### Matching a set density of states near the Fermi level within crystals that contain tungsten

Which of 9 crystals that contain tungsten has a density of states near the Fermi level of 0.759 states/eV per atom, within 0.020 states/eV per atom? The density of states near the Fermi level is calculated for one candidate at a time with PBE in CP2K. The crystal structures had been relaxed beforehand with PBEsol. The table below lists the mean atomic mass already known for each candidate.

```
candidate	structure	mean atomic mass (u)
TiW3	Cmmm	149.8
VW2CN2	P3m1	76.4
WP	wurtzite	107.4
WGeO5	Amm2	48.1
VW2Si6	Immm	65.2
Ta2VWP4	P3m1	90.1
CoPtW6	P4/mmm	169.6
WMo2N3	P-6m2	69.6
TaAlW2Mo4	R-3m	119.9
```

Earlier results for crystals that contain tungsten show that those with a higher mean atomic mass mostly have a higher density of states near the Fermi level. This guides the choice.

Starting with WMo2N3 gives a density of states near the Fermi level of 0.535 states/eV per atom. To bring the value up, WP is taken next, with a higher mean atomic mass of 107.4 u. It gives 0.657 states/eV per atom. Joining the last two results by a straight line, the target corresponds to a mean atomic mass near 139.0 u. Next is TiW3, at 149.8 u, giving 0.766 states/eV per atom. It matches the target of 0.759 states/eV per atom. Search complete after three runs.